# Finding a crystal with a set band gap among crystals of three elements

Candidates: 15 crystals of three elements. Wanted: a band gap of 1.73 eV, allowing 0.09 eV. Each is calculated in turn with PBE in Quantum ESPRESSO. Before these runs the structures were relaxed with a different method, PBEsol. Known mean atomic mass for all candidates:

| candidate | structure | mean atomic mass (u) |
|---|---|---|
| CoNiSe2 | P-3m1 | 69 |
| MgCdSe2 | R-3m | 74 |
| Al4SeS3 | Pm | 35 |
| Mn6NiIr | P4/mmm | 73 |
| NiAsTe | Immm | 87 |
| Mn2NCl | P-4m2 | 40 |
| ZnSiO3 | Imm2 | 28 |
| HfSi4C5 | P3m1 | 35 |
| In4N3F3 | C2 | 56 |
| CuScO2 | P6_3/mmc | 35 |
| AlIn2N3 | Imm2 | 50 |
| Zn3CdSe4 | Pm | 78 |
| AlIn3As4 | Pm | 84 |
| NbRuN2 | P-6 | 55 |
| Al7GaAu4 | R3m | 87 |

Past results for crystals of three elements: where the mean atomic mass is higher, the band gap is mostly smaller. Choosing candidates on that basis.

First candidate: ZnSiO3, band gap 2.62 eV.

That is above the target. Moved to a higher mean atomic mass with AlIn2N3, at 50 u. Result: 0.56 eV.

A straight line through the last two results puts the target at a mean atomic mass of about 38 u. Nearest of those left is Mn2NCl, at 40 u, and it gives 0.00 eV.

This went the wrong way. Mn2NCl does not follow the rule, so there is more to it than the mean atomic mass. Search continues. Going to a lower mean atomic mass because the value is too low: Al4SeS3, mean atomic mass 35 u, result 1.79 eV.

This crystal meets the target of 1.73 eV. Search ended after four runs.